Task: find the biaxial strain in its plane at which VSe2 (single layer) has a mean nearest-neighbour distance of 2.4921 Å, give or take 0.0008 Å. Each run uses SevenNet-0 in SevenNet. Runs are only possible at -1, 0, +1 and +2 %.

At 0 %, the starting point, the value is 2.4866 Å.

The current value is too low. It is known that stretching a crystal usually moves its atoms apart. This points towards +2 %, which gives 2.4979 Å.

A straight line through the last two runs reaches the target at about +1.0 %. The nearest setting available is +1 %. It gives 2.4923 Å.

The target is met, so the search finishes.